Out of 9 crystals of two elements, which one has a volume per atom of 12.3 Å³, to within 1.0 Å³? I calculated the candidates one by one with r2SCAN+rVV10 in VASP 6.6.1.

As a guide, the mean atomic mass of all candidates is listed here.

```
candidate     structure  mean atomic mass (u)
BaTe          rock salt                 132.5
MoS2               Ibam                  53.4
KF            rock salt                  29.0
AlCo3        Cu3Au type                  50.9
BaCu          rock salt                 100.4
YB6               Pm-3m                  22.0
ZrSe2         CdI2 type                  83.1
Be2Si      antifluorite                  15.4
H4C               I-42m                   3.2
```

In crystals of two elements, the mean atomic mass and volume per atom have tended to move together in earlier results: a higher mean atomic mass mostly means a larger volume per atom. That guides the search.

The first candidate is KF, with a volume per atom of 18.4 Å³. Too high, so the next choice is H4C, whose mean atomic mass is lower at 3.2 u. The result is 8.7 Å³. From a straight line through the two most recent results, the target should sit at a mean atomic mass of about 12.8 u. The best match left is Be2Si at 15.4 u, giving 12.3 Å³. So this is the one, and the search ends after three runs.